Here we search for one setting. What biaxial strain in the (0001) plane brings the in-plane stress of Li8VO6 (R-3) to 3.37 GPa? We accept any result within 0.40 GPa. The runs use VASP 6.6.1 with PBE. Keep in mind that we cannot pick any setting we like. Runs exist for -2, -1, +1 and +2 % and nothing else.

We begin with a run at -1 %. It returns -2.34 GPa. Physics tells us that more stretching needs more tensile stress. The value is too low, so we step to +2 %. The result is 4.13 GPa. The target lies between the results at -1 % and +2 %. So we try +1 %, which lies between them. It gives 2.15 GPa. Here we must stop. The results for +1 % and +2 % bracket the target of 3.37 GPa. Yet both miss the tolerance, and there is no setting between them. We report +2 % as the closest, with 4.13 GPa. Linear interpolation puts the target near +1.6 %.